The goal is to find, among 13 crystals of four elements, one with an elastic constant C11 of 55 GPa to within 10 GPa. We compute the elastic constant C11 candidate by candidate, using SevenNet-0 in SevenNet 0.13.0. Earlier calculations have the volume per atom for all the candidates, listed below.

```
candidate          volume per atom (Å³)
Sm2TiAlO6 (R-3)                   11.39
Li3LaSeC (P3m1)                   16.02
KSrTi2O6 (P4/mmm)                 12.34
Mg2Zn3Se2S3 (R3m)                 22.73
Al2Ga4AsN5 (P3m1)                 13.09
ZrVCN (R3m)                       10.76
Ti4CrFe2Ir (R3m)                  13.71
EuSnAsN (P3m1)                    23.38
Y4ZnP4O (P-43m)                   20.71
LiSn2BiO6 (R3)                    13.01
Sc2PdPtBi2 (R3m)                  23.20
CsNaPb2F6 (R3)                    20.75
ZrHfIr6B (P4mm)                   14.96
```

Because earlier results for crystals of four elements show a larger volume per atom mostly paired with a lower elastic constant C11, the volume per atom guides which candidate to try.

The first candidate is Y4ZnP4O, and it gives 133 GPa.

The result exceeds the target, and the search turns to a larger volume per atom. The choice is EuSnAsN, at 23.38 Å³, which yields 49 GPa.

This is the crystal that meets 55 GPa, and we stop.